### Which of the crystals of three elements has the wanted density

Which of the 12 crystals of three elements has a density of 3.86 g/cm³, within 0.10 g/cm³? We calculate the density of one candidate after another with revPBE+D3(BJ) in CP2K. What we know beforehand is the mean atomic mass of every candidate, listed here:

```
candidate	structure	mean atomic mass (u)
SrAg2As2	P4/nmm	91
Zn2As2O7	C2/m	36
ZnGeN2	P3m1	42
InPbS2	P4/mmm	97
Ca5ZnO6	P2/m	30
K5LiSe3	P-62m	49
ZnGeP2	I-42d	50
In2Ge2O7	C2/m	44
As2Te2S	R3m	87
Sn2SeS3	Pmc2_1	69
AgBiSe2	I4_1/amd	119
B3SbP2	Imm2	36
```

Within crystals of three elements, those with a higher mean atomic mass have in earlier results mostly shown a higher density, so the mean atomic mass serves as a guide when choosing among the candidates. Beginning with SrAg2As2, we find a density of 7.08 g/cm³. The value is too high. A lower mean atomic mass should help, so we take Zn2As2O7, whose mean atomic mass is 36 u, and obtain 4.85 g/cm³. The result is too high, so we pick Ca5ZnO6, which has a lower mean atomic mass of 30 u. Its calculation gives 3.80 g/cm³. This is the crystal we were looking for, so the search ends here after three runs.